**Finding the biaxial strain in the (10-10) plane that gives HfZn2SnO6 (R3) a chosen band gap**

For HfZn2SnO6 (R3), I searched for the biaxial strain in the (10-10) plane that gives a band gap of 2.53 eV within 0.01 eV, using calculations with PBE in VASP. I could only run the calculations at -1.6, -0.8, 0, +0.8 and +1.6 %.

I started at 0 % and got 2.49 eV. The first result was too low. To see which direction would bring it up, I also calculated at -0.8 % and got 2.53 eV. Because this result is within the tolerance of the target, I did not need any further runs.